**Screening crystals of four elements by formation energy**

Candidates: 11 crystals of four elements. Target formation energy: −0.335 eV/atom, within 0.070 eV/atom. Method: LDA in CP2K 2026.2, one candidate at a time. Earlier calculations give the volume per atom of each candidate:

| candidate | volume per atom (Å³) |
|---|---|
| Na2ZnSnO4 (P-1) | 10.94 |
| Sc2Al2GaN5 (R-3m) | 9.45 |
| Mg3Al2Si3N8 (Pm) | 10.39 |
| Al8SiGe2C3 (Cm) | 15.35 |
| YSc2InN4 (C2/m) | 12.02 |
| Cr4S3I4O (Pmm2) | 22.94 |
| CdPbTeSe (R3m) | 26.76 |
| InBiSb2Te6 (R3m) | 31.31 |
| Sc2AlGaN4 (C2/m) | 9.78 |
| AlSb2PTe5 (P3m1) | 27.58 |
| Al6AsP2N3 (P31m) | 14.88 |

Among crystals of four elements, a larger volume per atom mostly goes with a higher formation energy. Earlier results show this. The choice of candidate follows it.

Candidate one is Al6AsP2N3. Result: −0.801 eV/atom.

The result is too low. Next is Cr4S3I4O, with a larger volume per atom (22.94 Å³). It gives −0.866 eV/atom.

The result for Cr4S3I4O moved away from the target. This goes against the rule of thumb. The volume per atom alone does not decide the outcome. Since the value is too low, the next candidate should have a larger volume per atom. AlSb2PTe5 (27.58 Å³) is chosen and gives −0.041 eV/atom.

The linear estimate calls for a volume per atom near 25.93 Å³. The closest remaining candidate is CdPbTeSe, with 26.76 Å³. The result is −0.381 eV/atom.

This is the crystal sought. The search ends.